The band gap of crystals that contain indium and how to select by it

Which of 9 crystals that contain indium has a band gap of 1.925 eV, to within 0.070 eV? We calculate the band gap for one candidate at a time, using HSE06 in VASP 6.6.1. We start from structures that had already been relaxed with r2SCAN. We begin with the mean atomic mass, already known for each candidate and collected in the table.

| candidate | mean atomic mass (u) |
|---|---|
| AlGa2InP4 (Amm2) | 50.6 |
| Al3InP4 (P-4m2) | 40.0 |
| Sc2In2As3F3 (C2) | 60.1 |
| AlIn5N6 (P3m1) | 57.1 |
| Al5InSb4As2 (P3m1) | 73.9 |
| In2GeTe2S2 (Imm2) | 88.8 |
| HfIn4Si2GeO14 (Cm) | 45.0 |
| ZnIn4CdO8 (F-43m) | 54.6 |
| ScAlGaIn3N6 (Cm) | 47.5 |

Earlier results for crystals that contain indium show that mean atomic mass and band gap mostly move in opposite directions, so that a higher mean atomic mass tends to go with a smaller value of band gap. We use this to guide the choice among the candidates.

For Al5InSb4As2, our first candidate, the result is 1.026 eV.

Since the result is too low, we choose Sc2In2As3F3, whose mean atomic mass of 60.1 u is lower. The calculation gives 0.872 eV.

With Sc2In2As3F3 the value moved the wrong way, which shows that the mean atomic mass is not the only thing that matters. We carry on. Since the result is too low, we choose ScAlGaIn3N6, whose mean atomic mass of 47.5 u is lower. The calculation gives 2.083 eV.

A straight line through the last two results puts the target at a mean atomic mass of about 49.1 u. Of the candidates left, AlGa2InP4 comes nearest with 50.6 u, and it gives 1.898 eV.

This time we obtain 1.898 eV for AlGa2InP4, which meets the target after four runs.